This section locates the biaxial strain in the (0001) plane at which the calculated volume per atom of Ge3Sn3N8 (P-6) equals 15.013 Å³, within 0.060 Å³. All runs use PBE in VASP 6.6.1. Runs can be carried out only at -2.4, -1.2, 0, +1.2 and +2.4 %, with no intermediate settings.

The first run, at 0 %, gives 14.693 Å³. +1.2 % is chosen next because the value is too low and stretching a crystal usually gives it more volume. This run gives 14.989 Å³. This lies within the tolerance, and the search ends after two runs.